The aim of this series of runs is to find the strain along [11-20] under uniaxial stress at which the maximum zone-centre phonon frequency without LO shift of GeSiC2 (P-6m2) reaches 913 cm⁻¹, within 1 cm⁻¹. Each run is a rev-vdW-DF2 calculation in VASP 6.6.1. Calculations in this data set can be run only at -1, -0.5, 0, +0.5 and +1 %, and no intermediate settings are available.

The first run, at −0.5 %, gives 917 cm⁻¹. The value is above the target. Since one run alone does not tell in which direction to go, a second one follows at −1 %, giving 924 cm⁻¹. According to a linear estimate based on the last two runs, the target is reached at about −0.21 %. The nearest available setting is 0 %, where the result is 910 cm⁻¹. No setting met the tolerance. −0.5 % and 0 % are neighbouring settings whose results lie on either side of the target of 913 cm⁻¹, but neither comes close enough. The closer of the two is 0 %, with 910 cm⁻¹, and a straight line between the two results reaches the target at about −0.21 %.